At which biaxial strain in the (0001) plane does the mean nearest-neighbour distance of Li2AuP (P6_3/mmc) come to 2.545 Å, within 0.001 Å? This is answered with MACE-MPA-0 in MACE 0.3.16. The available runs are limited to -1.2, 0, +1.2 and +2.4 %.

Starting at 0 %, the value is 2.525 Å. So far the value is too low. It is known that stretching a crystal usually moves its atoms apart. The search therefore moves to +1.2 %, which gives 2.535 Å.

By a linear estimate from the last two runs, the target lies at about +2.4 %. The next run is at +2.4 %, the closest setting. It gives 2.545 Å. The result is close enough to the target. The search took three runs.